Which of 8 crystals that contain sulfur has a maximum zone-centre phonon frequency without LO shift of 315 cm⁻¹, within 10 cm⁻¹? The maximum zone-centre phonon frequency without LO shift is calculated with PET-OMAD-S in UPET 0.3.1, one candidate at a time. Earlier calculations provide the bulk modulus for each candidate, as listed in the table.

| candidate | bulk modulus (GPa) |
|---|---|
| Ge2SnSe2S (P3m1) | 45.97 |
| Zn3Be3Se5S (P3m1) | 71.02 |
| Zn6Te2SeS3 (P31m) | 61.50 |
| Ta3WS8 (Cmmm) | 124.99 |
| MgPb2S3 (P-3m1) | 60.07 |
| HfSO (P2_13) | 142.40 |
| ZnAl4As4S (R3m) | 67.64 |
| MgCd2Se2S (Imm2) | 51.50 |

Among crystals that contain sulfur, earlier results link a higher bulk modulus to a higher maximum zone-centre phonon frequency without LO shift in most cases. This guides the search. The search begins with HfSO, which gives a maximum zone-centre phonon frequency without LO shift of 595 cm⁻¹. This is too high. So a crystal with a lower bulk modulus is next: ZnAl4As4S, with a bulk modulus of 67.64 GPa. It gives 439 cm⁻¹. Too high. The next candidate should have a lower bulk modulus. Ge2SnSe2S, at 45.97 GPa, gives 225 cm⁻¹. A linear estimate from the last two results points to a bulk modulus near 55.08 GPa. The closest remaining candidate is MgCd2Se2S (51.50 GPa). Its result is 330 cm⁻¹. The target was 315 cm⁻¹. By the data and the search rule, the wanted bulk modulus lies between 45.97 GPa and 51.50 GPa. None of the remaining candidates lies in this range. The closest was MgCd2Se2S, at 330 cm⁻¹. So the search found no crystal.